**Finding the biaxial strain in the (11-20) plane that sets the mean nearest-neighbour distance of Mg3HgSe2S2 (P3m1)**

This search looks for the biaxial strain in the (11-20) plane at which the mean nearest-neighbour distance of Mg3HgSe2S2 (P3m1) comes to 2.4914 Å, within 0.0010 Å. Each run uses r2SCAN in VASP. Only the values -3, -2, -1 and 0 % can be sampled in the calculations.

We start at 0 %. The result is 2.5004 Å. The last value was too high. It is known that stretching a crystal usually moves its atoms apart. This points to -1 % as the next setting. The run gave 2.4909 Å. This is within the tolerance of the target. The search ends here.